The strain along [001] under uniaxial stress is sought at which TiMoH (Cm) has a mean nearest-neighbour distance of 1.8379 Å (tolerance 0.0008 Å). Runs are done with PET-OMAD-S in UPET. The available settings are limited to -3, -2, -1 and 0 %, and no runs are possible in between.

The first run, at 0 %, gives 1.8501 Å. Status: the value is too high. It is known that stretching a crystal usually moves its atoms apart. Setting -1 % lies on the side this indicates, and its result is 1.8435 Å. The last two runs, joined by a straight line, point to roughly -1.8 %. Run at -2 %: 1.8380 Å. This agrees with the target within tolerance, which ends the search.

For reference, the following table gives every run made so far, in chronological order.

```
strain (%),mean nearest-neighbour distance (Å)
0,1.8501
-1,1.8435
-2,1.8380
```